# Finding the pressure that gives Al2Cu (I4/mcm) the wanted c-axis thermal expansion coefficient at 300 K

The task is to find out at which pressure the c-axis thermal expansion coefficient at 300 K of Al2Cu (I4/mcm) equals 16.2 ×10⁻⁶/K, within 0.2 ×10⁻⁶/K, using calculations with PBEsol in VASP. For this question, the runs are limited to 0, 1.5, 3 and 6 GPa. Other settings cannot be computed here.

For a start, we try 0 GPa, which gives 20.1 ×10⁻⁶/K.

Here is what we know so far: the first run used the end of the range, and its value is too high. The remaining settings all lie on one side of it. Trying 1.5 GPa next, we get 18.9 ×10⁻⁶/K.

A linear estimate based on the last two runs points to about 4.9 GPa. At 6 GPa, the nearest available setting, the result is 16.2 ×10⁻⁶/K.

That is close enough to the target of 16.2 ×10⁻⁶/K, so the search stops here after three runs.